For 9 films that contain antimony, the work function is computed one by one with PBE using GPAW, until a value of 4.001 eV within 0.030 eV is found.

For each candidate, the mean nearest-neighbour distance from earlier calculations is given in the table below.

| candidate | crystal structure | film | mean nearest-neighbour distance (Å) |
|---|---|---|---|
| Pt3Pb2Sb(10-10) | – | 11 Å, Sb at the surface | 2.799 |
| In2SbP(11-20) | R-3m | 8.0 Å | 2.749 |
| ScSb(001) | rock salt | 14.7 Å | 2.899 |
| CrSb2(101) | I4/mcm | 4.3 Å | 2.919 |
| MnNiSb(110) | half-Heusler | 6.3 Å | 2.504 |
| Ga3SbS4(100) | I4/mmm | 8.2 Å | 2.552 |
| Al3SbAs2(010) | Imm2 | 6.3 Å | 2.511 |
| B2SbP(11-20) | P3m1 | 5.2 Å | 1.987 |
| GaIn2Sb2As(010) | Imm2 | 6.7 Å | 2.702 |

Among films that contain antimony, those with a larger mean nearest-neighbour distance have mostly been found to have a smaller work function. The choice is guided accordingly. The search is begun with ScSb(001), for which 4.289 eV is obtained. The value exceeds the target. Next, CrSb2(101) is chosen for its larger mean nearest-neighbour distance (2.919 Å), and 3.987 eV is obtained. The search is ended here, since this crystal is the one sought. It was found after two runs.